Exercise: which of 9 films with (001) faces has a surface energy of 1.943 J/m², within 0.090 J/m²? The surface energy is calculated with optB88-vdW in CP2K, one candidate at a time. From earlier calculations, the candidates have the following values of mean nearest-neighbour distance.

```
candidate    crystal structure    film  mean nearest-neighbour distance (Å)
PbSe(001)            rock salt   6.2 Å                                 2.85
TlBr(001)            rock salt  16.9 Å                                 3.29
RuO2(001)               rutile   4.6 Å                                 1.89
CsI3(001)                 Pnma  10.1 Å                                 3.20
KVSe2(001)                C2/c  10.4 Å                                 2.57
TiGe2(001)                Fddd  10.9 Å                                 2.62
ZrTiO4(001)           P2_12_12  11.4 Å                                 1.96
PdSi(001)                 Pnma   9.1 Å                                 2.44
ZnWO4(001)                P2/c   7.4 Å                                 1.84
```

Earlier results for films with (001) faces show mean nearest-neighbour distance and surface energy mostly moving in opposite directions: a larger mean nearest-neighbour distance, a lower surface energy. The next candidate is chosen accordingly.

We start with TlBr(001): 0.202 J/m². This is too low, so a crystal with a smaller mean nearest-neighbour distance comes next: PdSi(001), with a mean nearest-neighbour distance of 2.44 Å. It gives 1.656 J/m². The result is below the target, so we move to a smaller mean nearest-neighbour distance and take ZrTiO4(001), at 1.96 Å. Result: 2.583 J/m². The results so far and the rule guiding the search place the mean nearest-neighbour distance of the wanted crystal between 1.96 Å and 2.44 Å. No untried candidate lies in this range, so the search ends without a match. The closest result was that of PdSi(001), at 1.656 J/m².